The question here is which of 16 crystals of space group Pc reaches a bulk modulus of 93.40 GPa, within 7.00 GPa. Candidates are calculated one after the other with PET-MAD-S 1.6, using UPET 0.3.1. Listed below is the volume per atom for each candidate, known from calculations carried out earlier.

```
candidate      volume per atom (Å³)
HfTiTe4                        27.7
Nb2AsN                         15.3
CdCu2SnSe2S2                   22.8
HfWSe4                         22.1
Mg2GeSnN4                      12.9
ZrWO4                          11.1
TaNbAs2                        17.5
Zn2SiGeN4                      10.8
CdPdP4                         18.3
Mg2SiSnN4                      12.3
TaNbAsP                        16.7
GeSeS                          26.2
ZnCd2HgTe2Se2                  30.4
HgPdP4                         18.5
ZrWSe4                         22.3
TaNbN2                         10.8
```

Within crystals of space group Pc, previous results show an opposite trend between the two properties: as the volume per atom increases, the bulk modulus mostly decreases. The next candidate is chosen with this in mind.

1. Mg2SiSnN4 is calculated first, with a result of 147.92 GPa.
2. Too high, so the next choice is TaNbAs2, whose volume per atom is larger (17.5 Å³). The result is 157.34 GPa.
3. Against the rule of thumb, the result moved away from the target with TaNbAs2. The volume per atom does not account for everything, so the search goes on. To bring the result down, the search picks a crystal with a larger volume per atom: CdCu2SnSe2S2 (22.8 Å³). It gives 62.64 GPa.
4. By a linear estimate from the last two results, the target corresponds to a volume per atom near 21.1 Å³. The closest remaining candidate is HfWSe4 (22.1 Å³), which yields 95.03 GPa.

With this result the search is complete. It took four runs in total.